Which of 9 crystals of space group P6_3/mmc has a maximum atomic spin moment of 2.232 μB, within 0.100 μB? To find out, we calculate the maximum atomic spin moment with LDA in FLEUR, one candidate at a time. The structures themselves were not relaxed in these calculations. That step had been done earlier with PBE. The table below collects the density of states near the Fermi level of each candidate, taken from earlier calculations.

| candidate | DOS within 0.2 eV of the Fermi level (states/eV per atom) |
|---|---|
| MnGaPt | 0.663 |
| MnInPt | 0.654 |
| TiCuBi | 1.245 |
| GaRu3 | 1.487 |
| Mn3Sn | 1.281 |
| CsCuCl3 | 1.294 |
| Co | 0.981 |
| Fe3Sn | 0.748 |
| CsCoCl3 | 0.916 |

Earlier results for crystals of space group P6_3/mmc offer a useful guide: those with a higher density of states near the Fermi level mostly have a smaller maximum atomic spin moment.

The first candidate is Mn3Sn, with a maximum atomic spin moment of 1.516 μB. The result is below the target, so we turn to a crystal with a lower density of states near the Fermi level, namely TiCuBi (1.245 states/eV per atom), which gives 0.366 μB. TiCuBi breaks the rule of thumb. Its result lies further from the target, which shows that the density of states near the Fermi level alone does not decide the outcome. Since the value falls short, we look for a lower density of states near the Fermi level and choose Fe3Sn, with 0.748 states/eV per atom. Its result is 2.201 μB. That settles it: this crystal is the one we were after.